At which biaxial strain in the (001) plane does the minimum optical phonon frequency of Zn2SeS (P-4m2) reach 83.44 cm⁻¹, within 0.50 cm⁻¹? This is answered with PBE calculations in VASP. The accessible settings are limited to -1, 0, +1 and +2 %, and no intermediate values can be run.

At 0 %, the first run gives 79.25 cm⁻¹. This is too low, and one run does not show which way to go, so a second run is made at +2 %. It gives 83.74 cm⁻¹.

This meets the target of 83.44 cm⁻¹ within the tolerance, and no further runs are needed after two runs. An interpolation between the runs places exactly 83.44 cm⁻¹ at about +1.87 %.